Runs with PET-OMat-S in UPET 0.3.1 are used to find the biaxial strain in the (001) plane that brings the volume per atom of CaF2 (fluorite) to 13.783 Å³, within 0.030 Å³. Calculations are available only at -3, -2, -1 and 0 %.

A first run at -2 % yields 13.586 Å³.

0 % comes next and gives 13.993 Å³. It was chosen because the value so far is too low and stretching a crystal usually gives it more volume.

A linear estimate from the last two runs puts the target near -1.0 %. The closest available setting is -1 %, which gives 13.788 Å³.

The result is within the tolerance, and no further run is needed.

The complete set of runs, in chronological order, is given in the table.

\begin{tabular}{lr}
\hline
strain (\%) & volume per atom (Å³) \\
\hline
-2 & 13.586 \\
0 & 13.993 \\
-1 & 13.788 \\
\hline
\end{tabular}